### A search over the biaxial strain in the (11-20) plane for the density of In5Sb3P2 (R3m)

The density of In5Sb3P2 (R3m) depends on the biaxial strain in the (11-20) plane, and the task is to find the setting at which it equals 5.54 g/cm³ within 0.01 g/cm³. All calculations use PBEsol in VASP. Runs can be carried out only at -2.25, -1.5, -0.75 and 0 %, so the answer has to be found among these settings.

At -0.75 %, the first run gives a value of 5.45 g/cm³.
So far the value is too low. Since stretching a crystal usually lowers its density, the next setting should lie on the side that corrects this, and -2.25 % was chosen. It gave 5.55 g/cm³.
The value now agrees with the target of 5.54 g/cm³ within the tolerance, and the search is complete after two runs.
If the results are interpolated, the setting for exactly 5.54 g/cm³ comes out at roughly -2.100 %.